We determine the pressure at which the band gap of TaSbCl8 (Cmmm) reaches 1.096 eV to within 0.005 eV, using PBE+D3(BJ) calculations in GPAW. The search is restricted to the discrete settings 0, 0.5, 1, 1.5 and 2 GPa.

A first run is performed at 1.5 GPa and gives 1.006 eV. The value so far is below the target. To establish the direction of change, a second run is made at 2 GPa, returning 0.988 eV. Since the last step led away from the target, the search moves to the other side, at 0.5 GPa, where the value is 1.057 eV. A linear estimate from the two latest runs gives approximately -0.35 GPa. Running at the nearest available setting, 0 GPa, yields 1.094 eV. The result agrees with 1.096 eV to within the tolerance, so the search ends here, after four runs in total.